### Finding a crystal with a chosen minimum direct gap among crystals that contain indium

Which of 13 crystals that contain indium has a minimum direct gap of 0.911 eV, within 0.070 eV? To find out, the minimum direct gap was calculated for one candidate after another with r2SCAN in the unnamed code.

Values of the mean nearest-neighbour distance from earlier calculations are available for all the candidates and are listed in the table.

| candidate | mean nearest-neighbour distance (Å) |
|---|---|
| In2O3 (R-3c) | 2.1299 |
| InGaZnO4 (R3m) | 1.9811 |
| ScIn3C3 (P6_3/mmc) | 2.2768 |
| In2BAsP2 (Cm) | 2.2114 |
| AlInSbAs (P3m1) | 2.5636 |
| La2ScInO6 (P2_1/c) | 2.1739 |
| InP (zinc blende) | 2.5578 |
| AlIn2Sb3 (Imm2) | 2.7276 |
| In6BSb7 (R3) | 2.6375 |
| In6SbAsP4 (C222) | 2.5973 |
| AlInAs2 (P3m1) | 2.5234 |
| GaIn5N6 (P3m1) | 2.1026 |
| In2O3 (C2/m) | 2.0867 |

Among crystals that contain indium, previous results show that the minimum direct gap is mostly smaller where the mean nearest-neighbour distance is larger, so the choice was guided by the mean nearest-neighbour distance.

First, La2ScInO6 was calculated, and the result is 4.326 eV. As this is too high, a crystal with a larger mean nearest-neighbour distance was needed, and AlIn2Sb3, at 2.7276 Å, gives 0.633 eV. A linear estimate based on the last two results suggests a mean nearest-neighbour distance of about 2.6859 Å. Of the remaining crystals, In6BSb7 (2.6375 Å) lies nearest to this, and its result is 0.159 eV. The rule of thumb does not work for In6BSb7, whose result moved away from the target. The mean nearest-neighbour distance is evidently not the whole story, and the search goes on. Since the result is too low, I moved to AlInAs2, whose mean nearest-neighbour distance is smaller at 2.5234 Å, and this gives 0.864 eV. The result is within the tolerance of the target, which means this is the crystal being looked for. The search took four runs.